One at a time, 12 crystals of space group C2 are calculated with PBEsol in the unnamed code until one shows a formation energy of −0.973 eV/atom, within 0.080 eV/atom.

For each candidate, earlier calculations give the mean nearest-neighbour distance shown in the table.

```
candidate      mean nearest-neighbour distance (Å)
FePdSnPb3                                   2.8699
LuScGe2O7                                   1.8249
SiSn3O8                                     1.8987
MgZnSi2Sb2As2                               2.4724
TiTaSi3Ge                                   2.5499
Li2In2SeS3                                  2.4433
LiAsP3HO10                                  1.5234
Cd2SiGeAs2P2                                2.3702
Li2Ga2Se3S                                  2.3651
FePdSn2Pb2                                  2.8268
AuPtSn6Bi2                                  2.8225
Li4VCO6                                     1.6613
```

Since earlier results for crystals of space group C2 show a larger mean nearest-neighbour distance mostly going with a higher formation energy, the candidates are chosen accordingly. For MgZnSi2Sb2As2, the first candidate, the result is −0.067 eV/atom. Next, because the value is too high, comes SiSn3O8, whose mean nearest-neighbour distance of 1.8987 Å is smaller. Its result is −1.849 eV/atom. With the result below the target, Li2Ga2Se3S is chosen for its larger mean nearest-neighbour distance of 2.3651 Å. It gives −0.925 eV/atom. Since this is within the tolerance of the target value, this crystal is the one that was looked for, found after three runs.